For Ti2W5 (Fmmm), the question was which biaxial strain in the (001) plane would bring the volume per atom to 16.034 Å³, within 0.020 Å³. Runs with EAM in LAMMPS were made to settle it. Only -2.25, -1.5, -0.75 and 0 % were open to calculation, so the answer had to be chosen from among these values.

A first run was made at 0 %. It gave 16.351 Å³. Given a value that was too high, and given that stretching a crystal usually gives it more volume, the search moved to -1.5 %. The calculation returned 16.031 Å³.

This fell within the tolerance, so the search was complete after two runs. Between the runs, interpolation gave about -1.486 % as the setting for exactly 16.034 Å³.